The aim is a band gap of 6.46 eV for KF (rock salt), with a tolerance of 0.03 eV. The required isotropic strain is located by a series of PBEsol calculations in the unnamed code. The settings considered here are restricted to -3, -2.5, -2, -1.5, -1, -0.5, 0, +0.5, +1, +1.5, +2, +2.5 and +3 %.

A first calculation at +3 % gives 5.72 eV.

The first calculation used the setting at one end of the range and gave a value below the target. The search was accordingly restricted to the remaining side, where +2.5 % yielded 5.79 eV.

A straight line through the last two runs reaches the target at about -2.29 %. The nearest available setting, -2.5 %, gives 6.56 eV.

A linear estimate from the last two runs places the target near -1.85 %. The closest setting available is -2 %, and it yields 6.47 eV.

The target is thus reached within the tolerance, and the search was completed after four runs.